Finding the strain along [001] under uniaxial stress that gives TaNbO5 (Pmm2) a chosen uniaxial stress

This search looks for the strain along [001] under uniaxial stress that gives TaNbO5 (Pmm2) a uniaxial stress of 1.3 GPa. The tolerance is 0.3 GPa. Each run uses PBE in VASP 6.6.1. The search is limited to -1, -0.5, +0.5 and +1 %. Runs cannot be made at any other setting.

The search starts at -1 %. The result is -2.7 GPa. The value so far is too low. It is known that more stretching needs more tensile stress. The next setting is therefore -0.5 %. It gives -1.4 GPa. The last two runs suggest, on a straight line, a setting of about +0.54 %. The nearest available one is +0.5 %. At +0.5 %, the value is 1.4 GPa. This lies within the tolerance. The search took three runs.